The question addressed here is the biaxial strain in the (001) plane needed for the volume per atom of Ba2TiPbO6 (Amm2) to reach 14.48 Å³ within 0.02 Å³. It is answered by r2SCAN calculations run in VASP. Calculations are available only at -0.75, 0, +0.75 and +1.5 %.

At +0.75 %, the starting point, the value is 14.76 Å³.

So far the value is too high. It is known that stretching a crystal usually gives it more volume. The next run accordingly used 0 % and obtained 14.62 Å³.

A linear estimate from the last two runs places the target near −0.75 %. The closest setting that can be used is −0.75 %, and it yields 14.48 Å³.

This satisfies the tolerance around the target 14.48 Å³, and the search concludes after three runs.